The density of AlRu (CsCl type) should come to 7.926 g/cm³, within 0.010 g/cm³. The question is which share of Ru replaced by Rh achieves this. Runs with MACE-MPA-0 in MACE are used to find out. Settings are fixed in advance. They are 0, 33.3, 66.7 and 100 %, and runs are possible at these only.

First run: at 66.7 %, the value is 7.952 g/cm³. The result lies above the target. A second setting is needed to see the trend. At 0 %, the value is 7.802 g/cm³. Between 0 % and 66.7 %, the value passes the target. The run at 33.3 % splits that range. It yields 7.882 g/cm³. The target, 7.926 g/cm³, sits between two neighbouring settings. These are 33.3 % and 66.7 %. Each result is outside the tolerance. 66.7 % gives the nearer value, 7.952 g/cm³. Interpolating between them gives roughly 54 %.